Biaxial strain in the (0001) plane required for a specified volume per atom in Ge (P6_3/mmc)

Objective: find the biaxial strain in the (0001) plane at which the volume per atom of Ge (P6_3/mmc) reaches 23.997 Å³, within 0.090 Å³. Method: r2SCAN calculations in the unnamed code. Only the settings 0, +1.5, +3 and +4.5 % can be run.

At +1.5 %, the first result is 23.398 Å³. Value so far: too low. Known behaviour: stretching a crystal usually gives it more volume. Next setting: +4.5 %, result 24.631 Å³.

Drawing a straight line through the last two points puts the target near +3.0 %. The run at +3 %, the closest available setting, gives 24.015 Å³. This is within tolerance of the target, and the search ends.